A crystal with a minimum direct gap of 6.0 eV, within 0.2 eV, was sought among 10 crystals that contain silicon. The minimum direct gap was calculated for one candidate after another with TPSS in VASP. Before these calculations, the structures were relaxed with PBE.

Below, each candidate is given with its mean atomic mass, which was known in advance.

```
candidate          mean atomic mass (u)
Ti2Si3C5 (P3m1)                    24.0
SiGe (Pmma)                        50.4
Si2GeN4 (Pm)                       26.4
SiO2 (P4_12_12)                    20.0
SnSiO4 (P2_1)                      35.1
SiGe (P3m1)                        50.4
SiSnSe4 (P2)                       77.1
Cd4SiSnO8 (P2/m)                   51.7
SiGeO4 (P2_1)                      27.5
Ba2ZrSi2O8 (P4bm)                  42.3
```

Earlier results for crystals that contain silicon show that those with a higher mean atomic mass mostly have a smaller minimum direct gap, and this was used to guide the choice of candidates. The first calculation was done for SiGeO4 and gave a minimum direct gap of 4.1 eV. Too low, so the search moved to a lower mean atomic mass, choosing Ti2Si3C5 at 24.0 u. It gave 1.1 eV. Against the rule of thumb, Ti2Si3C5 took the result further from the target. Evidently the mean atomic mass is not the only thing that matters, and the search went on. To bring the result up, SiO2 was taken next, as its mean atomic mass of 20.0 u is lower. It gave 5.9 eV. This agrees with the target of 6.0 eV within the tolerance, and the search was concluded with this crystal. In total, three runs were made.